## Finding the biaxial strain in the (001) plane at which Y2C3N6 (C2/m) reaches a target in-plane stress

We sought the biaxial strain in the (001) plane at which the in-plane stress of Y2C3N6 (C2/m) reaches 3.9 GPa, within 0.4 GPa, using r2SCAN calculations in the unnamed plane-wave code. Within this study, runs can be made at -2.4, -1.2, +1.2 and +2.4 % and at no other setting.

Starting from +1.2 %, we obtain 2.0 GPa.

At this stage the result was too low. It is known that more stretching needs more tensile stress, so +2.4 % was chosen next, giving 3.8 GPa.

No further settings were tried, as this value falls within the tolerance. The search thus required two runs.